# Protocol: selecting one of the crystals that contain selenium by its longitudinal speed of sound

Which of 9 crystals that contain selenium has a longitudinal speed of sound of 4.30 km/s, within 0.04 km/s? I calculate the longitudinal speed of sound candidate by candidate with Stillinger-Weber in LAMMPS.

I use the known mean atomic mass of each candidate, given in this table:

```
candidate,structure,mean atomic mass (u)
Hg4TeSeS2,Pmm2,134.13
Zn3CdTeSe2S,Cm,78.27
ZnHgSeS,Pmm2,94.25
Hg5Te4Se,Cm,159.23
Cd2Hg3Se2S3,R3m,108.07
Cd6Te2SeS3,Pmm2,92.07
ZnCd2Hg3Te3Se3,Cm,125.97
Hg2SeS,Pmn2_1,128.05
Zn2Hg2SeS3,R3m,88.39
```

Guide for the search: among crystals that contain selenium, earlier results show that a higher mean atomic mass mostly comes with a lower longitudinal speed of sound. The first candidate is Hg4TeSeS2, which gives 3.18 km/s. The value is below the target. I move to Zn2Hg2SeS3, whose mean atomic mass is lower (88.39 u), and obtain 4.27 km/s. The target of 4.30 km/s is met by Zn2Hg2SeS3, with 4.27 km/s. This concludes the search after two runs.